Search for a given shear modulus among crystals with the antifluorite structure

The aim is to identify, among 9 crystals with the antifluorite structure, a crystal whose shear modulus is 17 GPa within 2 GPa. Calculations with PBEsol in Quantum ESPRESSO 7.5 are performed on one candidate at a time. The table below lists the mean nearest-neighbour distance of every candidate, taken from earlier calculations.

```
candidate,mean nearest-neighbour distance (Å)
Ga2Pd,2.5530
In2Pd,2.7483
Rb2Te,3.6507
Ir2P,2.3957
Al2Pd,2.5488
Li2O,1.9842
Sr2Si,3.2646
Al2Pt,2.5516
Cu2C,2.1266
```

For crystals with the antifluorite structure, the shear modulus has been found in most cases to decrease as the mean nearest-neighbour distance increases, which informs the selection of the next candidate.

The first candidate is Al2Pt, and its shear modulus comes out at 41 GPa. Since the value exceeds the target, the search turns to a crystal with a larger mean nearest-neighbour distance, namely In2Pd (2.7483 Å). The result is 28 GPa. This result is too high, so a crystal with a larger mean nearest-neighbour distance is taken next: Sr2Si, whose mean nearest-neighbour distance is 3.2646 Å. It gives 18 GPa. With 18 GPa, Sr2Si satisfies the target of 17 GPa, after three runs.